Using LDA in CP2K, we calculate the formation energy of one candidate after another from 16 crystals that contain aluminium until one comes within 0.05 eV/atom of -1.09 eV/atom.

Each candidate's mean nearest-neighbour distance, known from earlier work of this kind, is given in the table that follows.

| candidate | structure | mean nearest-neighbour distance (Å) |
|---|---|---|
| Al3Ag | P4/mmm | 2.80 |
| AlNiCu2 | P2/m | 2.45 |
| AlGa2AsP2 | I-4m2 | 2.37 |
| AlGa3SbAs3 | Pmm2 | 2.47 |
| AlGa2BSb4 | R3m | 2.48 |
| AlIn2AsN2 | Imm2 | 2.06 |
| AlGa3AsN3 | P3m1 | 1.98 |
| AlB2N3 | Fmm2 | 1.48 |
| AlNi | P2_13 | 2.36 |
| Al4CoNi3Si4 | P2_1/m | 2.30 |
| AlBN2 | Pmma | 1.53 |
| Al2Ga5Sb4P3 | R3m | 2.45 |
| GaAlN2 | P-4m2 | 1.89 |
| Al2GaSb2P | Cm | 2.45 |
| Al2Ga3As3N2 | R3m | 2.14 |
| AlGa3SbPN2 | Pm | 2.05 |

Among crystals that contain aluminium, a larger mean nearest-neighbour distance has mostly gone together with a higher formation energy in earlier results, and this is used to choose among the candidates.

The search begins with AlB2N3, for which the calculation gives -1.21 eV/atom. The result is below the target. We therefore move to a larger mean nearest-neighbour distance and take AlBN2 (1.53 Å), which gives -1.11 eV/atom. The result fits the target, so this is the crystal in question. In all, two runs were made.